We look for the strain along [111] under uniaxial stress that brings the band gap of AlB3N4 (P-43m) to 5.052 eV (tolerance 0.009 eV), calculating with G0W0@PBEsol in VASP. All calculations start from structures relaxed with PBE. Runs are only possible at the settings 0, +1.5, +3 and +4.5 %.

The first run, at 0 %, gives 5.117 eV. +3 % is tried next and gives 4.983 eV. It was the only direction left, because the first run used an extreme setting and its value was too high. A straight line through the last two runs reaches the target at about +1.5 %. The nearest available setting is +1.5 %, which gives 5.049 eV. This is within the tolerance, so the search ends.